## Transverse strain of AlGa3As2P2 (Cm) as a function of strain along [001] under uniaxial stress

We look for the strain along [001] under uniaxial stress that brings the transverse strain of AlGa3As2P2 (Cm) to 0.150 %. A deviation of 0.030 % is allowed. The method is PBE, in the unnamed code. We can run the calculation at -1.5, -0.75, +0.75 and +1.5 % only.

At -1.5 %, the first run gives 0.343 %.

The result is too high. Recall that a crystal that is stretched in one direction usually shrinks across it. We therefore try +0.75 % and get -0.164 %.

A linear estimate from the last two runs gives about -0.64 %. The closest setting we can use is -0.75 %. The result is 0.169 %.

This is within the tolerance of the target value. We stop here after three runs.